### Screening crystals of four elements for a given bulk modulus

Which of 13 crystals of four elements has a bulk modulus of 148.6 GPa, within 8.0 GPa? The bulk modulus is calculated for one candidate at a time with PET-OMat-S in UPET.

Earlier calculations give the mean nearest-neighbour distance of each candidate:

| candidate | structure | mean nearest-neighbour distance (Å) |
|---|---|---|
| NaLi2AgSe2 | P-4m2 | 2.75 |
| InCo3NiCu3 | P-6m2 | 2.52 |
| Zr2HfCN2 | P3m1 | 2.29 |
| LaFeAs2O6 | R3m | 1.90 |
| YScAlN3 | Pmmm | 2.19 |
| TaNi6Si3Ge3 | P-6m2 | 2.43 |
| Sc4FeCo3Rh4 | P2/m | 2.58 |
| CaY2Te2Se2 | P2/m | 2.93 |
| Al3NiCuRh | Amm2 | 2.53 |
| MgZnCd2Te4 | Cm | 2.76 |
| Cr2Pt2SnSb | R3m | 2.68 |
| Ta2Mo4CN5 | P3m1 | 2.18 |
| Li3InCo2O6 | C2/m | 1.99 |

Among crystals of four elements, a larger mean nearest-neighbour distance has mostly gone with a lower bulk modulus in earlier results, and the search uses this.

1. First comes Ta2Mo4CN5, whose bulk modulus is 330.6 GPa.
2. The result is above the target. We turn to CaY2Te2Se2, whose mean nearest-neighbour distance is larger at 2.93 Å, and obtain 36.0 GPa.
3. Based on a straight line through the last two values, the target lies at a mean nearest-neighbour distance of approximately 2.64 Å. The closest candidate not yet calculated is Cr2Pt2SnSb, at 2.68 Å, and its result is 114.2 GPa.
4. A straight line through the last two results puts the target at a mean nearest-neighbour distance of about 2.57 Å. Of the remaining candidates, Sc4FeCo3Rh4 comes nearest, with 2.58 Å, and it gives 131.1 GPa.
5. The last two results, joined by a straight line, reach the target at a mean nearest-neighbour distance of about 2.48 Å. Next comes InCo3NiCu3, the closest left at 2.52 Å, which gives 145.7 GPa.

With a value this close to the target of 148.6 GPa, this crystal is the answer, found after five runs.